This section determines the strain along [010] under uniaxial stress at which ZnBe3O4 (Amm2) attains a volume per atom of 8.68 Å³, within 0.01 Å³, using PBE calculations carried out in VASP. Calculations are available at 0, +0.75, +1.5 and +2.25 % and at no other settings.

At 0 %, the starting point, the result is 8.65 Å³. With the current result too low, the next step follows from the fact that stretching a crystal usually gives it more volume. That step is +1.5 %, and its value is 8.72 Å³. A straight line through the last two runs reaches the target at about +0.64 %. The nearest available setting is +0.75 %, which gives 8.68 Å³. Since this falls within the tolerance, the search is complete.